# Searching crystals that contain carbon for a chosen elastic constant C44

The search ran over 14 crystals that contain carbon, looking for an elastic constant C44 of 138.4 GPa within 7.0 GPa. Candidates were calculated one after another with PBEsol in the unnamed plane-wave code. Earlier calculations had already given us the formation energy of all the candidates. They are listed here.

```
candidate	structure	formation energy (eV/atom)
HfTiCO	P4/mmm	-1.73
ScTaC2	R-3m	-0.77
Nb4MoCN4	P3m1	-0.98
ThIn4C4	I4/m	0.72
ZrHf2C2N	P-3m1	-1.33
Nb2SiC	P-6m2	-0.38
Ge2Sn3C	P3m1	0.49
TiAlWC	P-6m2	-0.50
Ti2VC2N	I4mm	-1.12
ZnCdC2N4	R-3m	0.04
V2AlC	R-3m	-0.49
ZrHfSiC	P4/mmm	-0.44
ZrNb2CN2	I4/mmm	-1.14
KIn2TlC2	P-6m2	0.85
```

Earlier work on crystals that contain carbon had shown that a higher formation energy mostly meant a lower elastic constant C44, so we chose accordingly.

1. First up was ZrHf2C2N. Its elastic constant C44 was 200.4 GPa.
2. With the result above the target, we chose ScTaC2, which had a higher formation energy at −0.77 eV/atom, and got 189.9 GPa.
3. To bring the value down, the next pick had a higher formation energy. It was Nb2SiC, whose formation energy was −0.38 eV/atom, and the result was 135.8 GPa.

So this was the crystal we had been looking for.